The aim is to find, among 11 crystals of space group R-3m, one with a shear modulus of 71.7 GPa, to within 4.0 GPa. The shear modulus is calculated with MACE-MPA-0 in MACE, one candidate at a time. Earlier calculations supply the mean nearest-neighbour distance for the candidates, tabulated here.

```
candidate	mean nearest-neighbour distance (Å)
HfGeO4	2.090
MnFe2Co	2.485
ZrTaNb2N4	2.222
MnCdSe2	2.779
TiTaNb2N4	2.161
LuYCu6	2.552
Pb2SO	2.755
Sn8Sb4BrCl3	3.098
Zr2Ti2CN3	2.213
Mn2CdFe4Pb	2.653
NbCrN2	2.096
```

For crystals of space group R-3m, earlier data link a larger mean nearest-neighbour distance to a lower shear modulus in most cases, and this steers the selection. First comes MnCdSe2. Its shear modulus is 25.7 GPa. As the value is below the target, MnFe2Co is chosen next for its smaller mean nearest-neighbour distance of 2.485 Å. It yields 47.5 GPa. By a linear estimate, the target corresponds to a mean nearest-neighbour distance of about 2.159 Å. Of the remaining candidates, TiTaNb2N4 is closest at 2.161 Å. Its result is 111.7 GPa. That is too high. The next candidate has a larger mean nearest-neighbour distance: ZrTaNb2N4 (2.222 Å), which gives 72.6 GPa. The result is close enough to the target, and the search among crystals stops here.